Finding the biaxial strain in the (0001) plane that gives La2Te2S (R-3m) the wanted in-plane stress

The question for La2Te2S (R-3m) is which biaxial strain in the (0001) plane puts its in-plane stress at −0.916 GPa, allowing 0.200 GPa either way. We find out with r2SCAN+D4 calculations in VASP. Only the settings -3, -1.5, +1.5 and +3 % were available for the calculations.

Starting with +3 %, we get 1.685 GPa. The value so far is too high. Since more stretching needs more tensile stress, the next setting should lie on the side that corrects this, so we try −1.5 %, which gives −1.004 GPa. With this result inside the tolerance, we can stop the search. If we interpolate between the runs, a value of exactly −0.916 GPa would lie near −1.35 %.